At which share of Se replaced by S does the band gap of Cd3HgSe4 (Pm) come to 0.28 eV, within 0.03 eV? Calculations with PBE, carried out in GPAW, are used to answer this. Calculations can be carried out only at the following settings: 25, 50, 75 and 100 %.

The first run, at 25 %, gives 0.19 eV. The first run, at the extreme setting, gave a value that was too low, which leaves only one direction open. The run at 75 % comes next and yields 0.48 eV.

Drawing a straight line through the last two points puts the target near 41 %. The next run is therefore made at 50 %, the nearest available setting, and gives 0.35 eV. Since 25 % and 50 % are adjacent settings whose results enclose the target of 0.28 eV, and neither lies within the tolerance, no suitable setting exists. The best available is 50 %, giving 0.35 eV. A linear estimate between the two results puts the target at about 39 %.